The question here is at which biaxial strain in the (001) plane the Fermi velocity of ZrCrN2 (P4/mmm) reaches 5.789 ×10⁵ m/s, within 0.020 ×10⁵ m/s. Calculations with PBEsol in VASP are used to answer it. Calculations are available only at the following settings: 0, +0.75, +1.5 and +2.25 %.

The search opens with a run at +0.75 %, which gives 5.632 ×10⁵ m/s. That falls short of the target. To learn which direction helps, we make a second run at +1.5 %, which gives 5.484 ×10⁵ m/s. From a linear estimate based on the last two runs, the target should be reached near -0.05 %. The closest setting we can use is 0 %, and it yields 5.784 ×10⁵ m/s. With that, the target is met within the tolerance, and the search ends.